Choosing the biaxial strain in the (001) plane to tune the density of Al2Mo (P4/mmm)

We searched for the biaxial strain in the (001) plane that brings the density of Al2Mo (P4/mmm) to 4.447 g/cm³ within 0.010 g/cm³, using r2SCAN in the unnamed code. No setting other than -1.5, -0.75, 0, +0.75 and +1.5 % can be run.

Starting at 0 %, we obtain 4.377 g/cm³. The value so far is too low. Since stretching a crystal usually lowers its density, the next setting is -1.5 %, which gives 4.478 g/cm³. A straight line through the last two runs reaches the target near -1.04 %. The nearest available setting, -0.75 %, gives 4.427 g/cm³. Between the neighbouring settings -1.5 % and -0.75 % the result passes 4.447 g/cm³, but neither lies within tolerance. The best available is -0.75 %, giving 4.427 g/cm³. A linear estimate places the target at about -1.04 %.